Calculations with PET-MAD-S 1.6 in UPET are used to find which of 13 crystals that contain nitrogen has a longitudinal speed of sound of 5.17 km/s. Candidates are taken one by one, and a deviation of up to 0.20 km/s is accepted. The mean atomic mass of every candidate is known beforehand:

| candidate | structure | mean atomic mass (u) |
|---|---|---|
| AlN | zinc blende | 20.5 |
| Ge3N4 | I-43d | 39.1 |
| Hf3Ge3N8 | C2 | 61.8 |
| Nb3VC2N2 | P-6m2 | 47.7 |
| Hf2SN2 | P6_3/mmc | 83.4 |
| Zr2TiNbN4 | P-6m2 | 47.4 |
| AlGa3P2N2 | P3m1 | 40.8 |
| Al4P3N | P-43m | 26.9 |
| ScInN2 | P-3m1 | 46.9 |
| Al2PN | Cm | 24.7 |
| TiNbCN | C2/m | 41.7 |
| YAl2InN4 | P3m1 | 39.2 |
| W2MoN3 | P-6m2 | 84.3 |

Among crystals that contain nitrogen, a higher mean atomic mass mostly goes with a lower longitudinal speed of sound, according to earlier results. The search uses this as a guide.

The first candidate is Al2PN. Its longitudinal speed of sound comes out as 9.14 km/s.

Since the value is too high, Hf2SN2 is chosen next for its higher mean atomic mass, 83.4 u. It gives 5.08 km/s.

That settles it: this is the crystal that was looked for.